**Crystals that contain iodine: picking one by its bulk modulus**

Which of these 9 crystals that contain iodine has a bulk modulus of 19.33 GPa, within 0.50 GPa? We find out by running rev-vdW-DF2 in VASP 6.6.1 on one candidate at a time. The table below collects the formation energy of each candidate, as earlier calculations give it.

| candidate | structure | formation energy (eV/atom) |
|---|---|---|
| TlI | Cmcm | -0.865 |
| Ag2PbPI | P3m1 | -0.145 |
| CoI2 | CdI2 type | -0.327 |
| Mg3ICl5 | P31m | -1.932 |
| CdPb2I6 | P3m1 | -0.905 |
| HgI | I4/mmm | -0.445 |
| MgZn3I8 | P-3m1 | -0.926 |
| TlI | CsCl type | -0.856 |
| Mg3ZnI8 | P-3m1 | -1.233 |

Earlier results for crystals that contain iodine show that those with a higher formation energy mostly have a higher bulk modulus. We use that to pick which candidate to try. We begin with Ag2PbPI and get 41.17 GPa. That is too high, so we pick a crystal with a lower formation energy: Mg3ICl5, at -1.932 eV/atom, which gives 19.09 GPa. So this is the crystal we are looking for, and we stop after two runs.